Using the unnamed code at the PBE level, we search for the biaxial strain in the (0001) plane that brings the mean nearest-neighbour distance of In2AsN (R3m) to 2.3077 Å within 0.0009 Å. Within this study, simulations are restricted to -3, -2, -1 and 0 %.

Initially, at 0 %, the value is 2.3207 Å.

The value so far is too high. Since stretching a crystal usually moves its atoms apart, the next run uses -2 % and gives 2.3082 Å. This lies within the tolerance of the target, so the search ends after two runs.